### Search among crystals that contain ytterbium for a target minimum optical phonon frequency

It is to be determined which of 9 crystals that contain ytterbium reaches a minimum optical phonon frequency of 131.9 cm⁻¹, with a tolerance of 3.0 cm⁻¹. The calculations are run one candidate at a time in VASP, with PBE. Values of mean nearest-neighbour distance, known for each candidate from previous calculations, are summarised in the following table.

<table>
<tr><th>candidate</th><th>structure</th><th>mean nearest-neighbour distance (Å)</th></tr>
<tr><td>NaYbSe2</td><td>R-3m</td><td>2.886</td></tr>
<tr><td>YbNi2SiGe</td><td>I4mm</td><td>2.466</td></tr>
<tr><td>YbMg2Bi2</td><td>P-3m1</td><td>3.012</td></tr>
<tr><td>BaYbPBr</td><td>R3m</td><td>3.038</td></tr>
<tr><td>YbMg2BiSb</td><td>P3m1</td><td>2.976</td></tr>
<tr><td>YbScSi2</td><td>Amm2</td><td>2.655</td></tr>
<tr><td>NaYbTe2</td><td>R-3m</td><td>3.106</td></tr>
<tr><td>NaYbS2</td><td>R-3m</td><td>2.759</td></tr>
<tr><td>YbZrSi2</td><td>Amm2</td><td>2.640</td></tr>
</table>

Earlier results for crystals that contain ytterbium show that those with a larger mean nearest-neighbour distance mostly have a lower minimum optical phonon frequency. This was used to guide the choice of candidates.

The first candidate is NaYbTe2, for which 90.0 cm⁻¹ is obtained.

Too low a value is found, so the search moves to a smaller mean nearest-neighbour distance. For NaYbSe2, with 2.886 Å, 102.6 cm⁻¹ is obtained.

The value lies below the target, and a candidate with a smaller mean nearest-neighbour distance is taken: YbScSi2 (2.655 Å), which gives 130.5 cm⁻¹.

The search ends with YbScSi2, where 130.5 cm⁻¹ is found, after three runs in all.